The question here is which of 9 crystals of four elements has a shear modulus of 29.4 GPa, within 0.6 GPa, where the shear modulus is calculated with GFN1-xTB in tblite 0.8.0 one candidate at a time.

The table below collects the mean nearest-neighbour distance for every candidate, taken from earlier calculations.

\begin{tabular}{lr}
\hline
candidate & mean nearest-neighbour distance (Å) \\
\hline
Ga4InAs4P (I-4) & 2.4643 \\
In6As3P2N (P31m) & 2.4468 \\
Al3Ga3As4P2 (P1) & 2.4034 \\
Al6GaBP8 (F-43m) & 2.3169 \\
Al2Ga3As4P (R3m) & 2.4324 \\
AlGaInP3 (Cc) & 2.4095 \\
ZrSi4GeN8 (P1) & 1.7754 \\
Ti2VCN2 (C2) & 1.9861 \\
Al2Ga5As6P (R3m) & 2.4552 \\
\hline
\end{tabular}

For crystals of four elements, earlier results suggest that the mean nearest-neighbour distance and the shear modulus mostly move in opposite directions, so those with a larger mean nearest-neighbour distance tend to have a lower shear modulus. This guides the choice.

The first candidate is Al3Ga3As4P2, and its shear modulus comes out as 32.2 GPa.

Because the result is too high, we choose Al2Ga3As4P next, whose mean nearest-neighbour distance of 2.4324 Å is larger. Its value is 30.8 GPa.

That is too high, so a crystal with a larger mean nearest-neighbour distance is next: Al2Ga5As6P, whose mean nearest-neighbour distance is 2.4552 Å. It gives 28.9 GPa.

This is the crystal we were looking for, so the search ends here, after three runs.